Which of the crystals of space group Pmm2 that contain lead meets the longitudinal speed of sound target

Target: a longitudinal speed of sound of 2.773 km/s, within 0.090 km/s, among 12 crystals of space group Pmm2 that contain lead. Calculations run one candidate at a time, with MACE-MPA-0 in MACE. The mean atomic mass is already known for every candidate and is listed below.

| candidate | mean atomic mass (u) |
|---|---|
| SiGeSnPb2C3 | 83.7 |
| BaSn2PbO6 | 67.8 |
| SrHf2PbO6 | 74.8 |
| MgPbSeS | 85.6 |
| BaHf2PbO6 | 79.8 |
| Si2Ge3SnPbC | 76.5 |
| SnPbSeS | 109.2 |
| AlAg6Pb | 110.2 |
| SrSn2PbO6 | 62.8 |
| SiGe2Pb | 95.1 |
| BaZr2PbO6 | 62.3 |
| Ge2SnPb | 117.8 |

In crystals of space group Pmm2 that contain lead, mean atomic mass is a useful guide, since earlier results mostly pair a higher mean atomic mass with a lower longitudinal speed of sound.

1. Starting with AlAg6Pb: 3.034 km/s.
2. Since the value is too high, Ge2SnPb is tried next for its higher mean atomic mass of 117.8 u. It gives 2.782 km/s.

Close enough to 2.773 km/s, so this crystal is the one looked for.